At what share of Pb replaced by Sr does PbS (rock salt) attain a Debye temperature of 233.61 K, to within 4.00 K? Calculations with PBEsol in VASP are used to answer this. Within this study, a crystal can be evaluated at 0, 25, 50, 75 and 100 % only.

The initial setting is 25 %. This gives 242.44 K. The value is too high. Since one run alone does not indicate the direction, a further calculation is performed at 0 %. It yields 231.69 K. With this result inside the tolerance, the search is complete after two runs.